**Searching among crystals that contain hafnium for a prescribed mean nearest-neighbour distance**

The question here is which of 12 crystals that contain hafnium has a mean nearest-neighbour distance of 2.23 Å, within 0.02 Å. The mean nearest-neighbour distance is calculated with PBEsol in VASP, for one candidate at a time. The table below lists the mean atomic mass, already known, for each of the candidates.

| candidate | structure | mean atomic mass (u) |
|---|---|---|
| HfTiSiGeO8 | I-4m2 | 38 |
| Ba3HfTi2O9 | Cmm2 | 55 |
| HfTiW2O8 | P1 | 60 |
| BaSrHf2O6 | Fm-3m | 68 |
| Zr2Hf2CN3 | C2/m | 74 |
| HfVO4 | Pmc2_1 | 49 |
| Zr2HfTa5Si4 | Cmm2 | 115 |
| Hf2Zn2GeO8 | C2/m | 53 |
| HfTiNb2N4 | P2/m | 59 |
| ZrHf2C3 | P2_1/m | 81 |
| HfTa3CN3 | Amm2 | 97 |
| HfTa3N4 | C2/m | 97 |

The candidates are chosen with a rule drawn from earlier results for crystals that contain hafnium, in which those with a higher mean atomic mass have mostly shown a larger mean nearest-neighbour distance.

1. Taking Zr2HfTa5Si4 as the first candidate, we obtain a mean nearest-neighbour distance of 2.64 Å.
2. To bring the result down, a crystal with a lower mean atomic mass is chosen, namely Zr2Hf2CN3 at 74 u, and it yields 2.26 Å.
3. A linear estimate through the last two points gives a mean atomic mass of about 71 u for the target. The remaining candidate closest to this is BaSrHf2O6, with 68 u, and the calculation gives 2.23 Å.

The value lies within the tolerance, so this is the crystal the search was meant to find.